Runs with HSE06 in the unnamed code determine the biaxial strain in the (10-10) plane at which CdHgS2 (R3m) has a mean nearest-neighbour distance of 2.5582 Å, within 0.0009 Å. Only the settings -0.75, 0, +0.75 and +1.5 % are available for this search.

Starting at 0 %, the calculation gives 2.5535 Å.

The value so far is too low. Since stretching a crystal usually moves its atoms apart, the search moves to +1.5 %, which gives 2.5642 Å.

A straight line through the two latest results meets the target near +0.66 %. The closest available setting is +0.75 %, which gives 2.5588 Å.

The run at +0.75 % meets the target of 2.5582 Å with 2.5588 Å, after three runs in all.